Candidate search for a specified band gap among crystals that contain gallium

This search looked for a crystal among 11 crystals that contain gallium whose band gap was 2.856 eV to within 0.070 eV. Each candidate was calculated separately with PBE in FLEUR.

The candidates and their known mean atomic mass were as follows.

| candidate | mean atomic mass (u) |
|---|---|
| AlGaBi2 (P-4m2) | 129 |
| GaInN2 (Cm) | 53 |
| GaInTe2 (I222) | 110 |
| Ga3AsPN (P3m1) | 55 |
| Cr2GaCo (Heusler) | 58 |
| GaAlN2 (Pmc2_1) | 31 |
| GaP (R-3m) | 50 |
| YScAlGaN4 (P2/m) | 36 |
| GaP (wurtzite) | 50 |
| GaInBi2O6 (R3) | 70 |
| GaInBiP (Pmm2) | 106 |

For crystals that contain gallium, earlier results indicated that band gap mostly fell as mean atomic mass rose, with a higher mean atomic mass giving a smaller band gap. Candidates were chosen accordingly.

Starting with Cr2GaCo, the result was 0.000 eV. To bring the value up toward the target, GaAlN2 was taken next for its lower mean atomic mass of 31 u. The result was 2.854 eV. With a result within the tolerance around the target of 2.856 eV, this crystal was taken as the match after two runs.